# Search for a target mean nearest-neighbour distance among crystals of space group Pnnm that contain germanium

From a set of 11 crystals of space group Pnnm that contain germanium, a crystal with a mean nearest-neighbour distance of 2.4326 Å, within 0.0090 Å, is to be found. For this, PBEsol calculations in VASP 6.6.1 are carried out on one candidate after another.

The table below gives the known mean atomic mass of every candidate.

```
candidate  mean atomic mass (u)
CuIrGe2                   100.3
PtGe2                     113.4
CrGeTe2                    95.0
SiGe                       50.4
GeC                        42.3
CuPtGe2                   101.0
NiCuGe2                    66.9
ZnPtGe2                   101.4
CoCuGe2                    66.9
AuPtGe2                   134.3
LiPtGe2                    86.8
```

In earlier results for crystals of space group Pnnm that contain germanium, the mean nearest-neighbour distances and mean atomic masses mostly rise together: a higher mean atomic mass goes with a larger mean nearest-neighbour distance. The search draws on this.

The first calculation concerns GeC. Its mean nearest-neighbour distance comes out at 1.7694 Å. Since the value falls short of the target, the next candidate should have a higher mean atomic mass. The calculation for PtGe2, whose mean atomic mass is 113.4 u, gives 2.4989 Å. A straight line through the last two results puts the target at a mean atomic mass of about 106.9 u. Of the remaining candidates, ZnPtGe2 comes closest (101.4 u), and it gives 2.5541 Å. Against the expected tendency, ZnPtGe2 takes the result further from the target. The mean atomic mass evidently does not determine the outcome alone, and the search goes on. Because the result lies above the target, the choice falls on a crystal with a lower mean atomic mass, namely LiPtGe2 (86.8 u). The calculated value is 2.4950 Å. As the value is too high, a candidate with a lower mean atomic mass is selected, namely NiCuGe2, with 66.9 u. Its result is 2.4265 Å. This crystal is therefore the one sought, and the search ends here.